Among 11 crystals that contain lead, we look for one with a bulk modulus of 31 GPa, within 2 GPa. The bulk modulus is calculated with PET-OMat-S in UPET 0.3.1 for one candidate after another. For each candidate, the table lists the volume per atom from earlier calculations.

| candidate | structure | volume per atom (Å³) |
|---|---|---|
| ThCoPb | P-62m | 22.27 |
| Li4InAgPb2 | R-3m | 19.72 |
| Li2La2Si2Pb | Cmc2_1 | 23.36 |
| Si3Ge2Pb3C4 | Cm | 18.09 |
| Cs2Pb2I3Br3 | Pmmm | 47.92 |
| CdPb3Te3Se | Pmmm | 32.40 |
| InPb | CsCl type | 29.98 |
| MgPbTeSe | P3m1 | 37.56 |
| Na2CoPbO4 | C2/m | 12.52 |
| Ge3PbTe2SeS | Pm | 27.54 |
| SnPbSbN | P3m1 | 24.40 |

To choose the next candidate, we use a trend seen in earlier results for crystals that contain lead: where the volume per atom is larger, the bulk modulus is mostly lower. First we calculate Si3Ge2Pb3C4 and find 75 GPa. Too high, then, and so the next candidate should have a larger volume per atom. We take CdPb3Te3Se (32.40 Å³) and find 41 GPa. The last two results, joined by a straight line, reach the target at a volume per atom of roughly 36.61 Å³. MgPbTeSe, with 37.56 Å³, is the nearest candidate left, and its result is 32 GPa. This value is within the tolerance, so this crystal is the one we wanted.